Among 11 crystals of space group Cm, one with a density of 5.54 g/cm³, within 0.08 g/cm³, is sought. Candidates are calculated one at a time with PBE in VASP 6.6.1.

The table lists the known mean atomic mass of every candidate.

| candidate | mean atomic mass (u) |
|---|---|
| YSc4B2N7 | 28 |
| AlGa2In2As5 | 77 |
| Ga2B3Sb2N3 | 46 |
| AlIn6Sb7 | 112 |
| GaIn5N6 | 61 |
| MgCuO2 | 30 |
| Al2B3P2N3 | 19 |
| GaIn3Sb2As2 | 101 |
| YAl3N4 | 28 |
| Sn3TeSeS | 99 |
| Ge2SnTe2Se | 100 |

Among crystals of space group Cm, a higher mean atomic mass mostly goes with a higher density, according to earlier results. The search uses this.

The search starts with Al2B3P2N3: 3.10 g/cm³. That is too low, so a crystal with a higher mean atomic mass comes next: Ge2SnTe2Se, with 100 u. It gives 5.87 g/cm³. The last two results, joined by a straight line, suggest a mean atomic mass of about 90 u. Among the rest, Sn3TeSeS (99 u) is nearest. It gives 5.54 g/cm³. Being close enough to 5.54 g/cm³, this crystal ends the search.